Calculations with MACE-MPA-0, run in MACE, are used to find the thickness of a film with (110) faces that gives PtSi (Pnma) a surface energy of 1.437 J/m² within 0.005 J/m². The available settings are limited to 4.5, 6.1, 7.6 and 9.1 Å, and no runs can be made at other values.

The first run, at 4.5 Å, gives 1.290 J/m². Since the first run was made at an extreme setting and returned a value that was too low, the search can continue in one direction only. The next run used 7.6 Å and gave 1.423 J/m². The change was in the right direction but too small. A run further on, at 9.1 Å, gives 1.435 J/m². This is within the tolerance, and the search ends here.